The question was which of 12 crystals of space group Pm that contain oxygen had a shear modulus of 45.5 GPa, within 2.0 GPa. The shear modulus was calculated for one candidate at a time with PBEsol in the unnamed code.

Values of formation energy from earlier calculations were available for all candidates and are given below.

| candidate | formation energy (eV/atom) |
|---|---|
| TaNbV2O10 | -2.5329 |
| Li6AsPO8 | -2.2151 |
| ZrSi2GeO8 | -2.5667 |
| Li4MgZnSiGeO8 | -2.2799 |
| Y2Au2SO3 | -1.9449 |
| Mg2ZnCdO4 | -1.9313 |
| Zn3CdSO3 | -1.1220 |
| Gd3YSc4O12 | -3.6085 |
| LaLuY2O6 | -3.5376 |
| TaSbO5 | -2.0561 |
| La3YO6 | -3.4857 |
| WMoSn2O10 | -1.6596 |

Among crystals of space group Pm that contain oxygen, a higher formation energy had mostly gone with a lower shear modulus in earlier results. The choice was guided by this.

The calculation for ZrSi2GeO8, the starting candidate, gave 142.6 GPa. Since the value exceeded the target, the next candidate was Zn3CdSO3, with a higher formation energy of -1.1220 eV/atom. Its result was 28.4 GPa. Too low. The search moved to a lower formation energy and chose WMoSn2O10, at -1.6596 eV/atom, which gave 11.5 GPa. For WMoSn2O10, the result departed from the target in spite of its formation energy, so the rule of thumb did not fully hold. Since the value fell short of the target, the next candidate was TaNbV2O10, with a lower formation energy of -2.5329 eV/atom. Its result was 47.2 GPa. This was the crystal sought, and the search ended after four runs.